The question is which pressure brings the density of HgSiSb2 (R3m) to 6.3 g/cm³, within 0.1 g/cm³. Calculations with MACE-MPA-0 in MACE 0.3.16 answer it. Runs are possible only at 0, 1.5, 3 and 4.5 GPa.

The search starts at 3 GPa. The result is 6.5 g/cm³. The value so far is too high. It is known that pressure raises the density. This points to 1.5 GPa. The run there gave 6.3 g/cm³. This is close enough to 6.3 g/cm³. The search is complete.